Problem: find the pressure at which the mean nearest-neighbour distance of SiGeP2 (P3m1) reaches 2.3219 Å within 0.0008 Å. The mean nearest-neighbour distance is calculated with rVV10 in Quantum ESPRESSO. Calculations are available only at the following settings: 0, 0.5, 1 and 2 GPa.

A first calculation at 0 GPa returns 2.3258 Å. The current result is too high, and pressure usually brings the atoms closer together. The search therefore moves to 1 GPa. Result: 2.3175 Å. A straight line through the two most recent runs puts the target at roughly 0.47 GPa. The next run uses 0.5 GPa, the closest possible setting, and yields 2.3215 Å. With this result the target of 2.3219 Å is reached within the tolerance, and the search stops.

The following table lists each run described above, in the order performed.

| pressure (GPa) | mean nearest-neighbour distance (Å) |
|---|---|
| 0 | 2.3258 |
| 1 | 2.3175 |
| 0.5 | 2.3215 |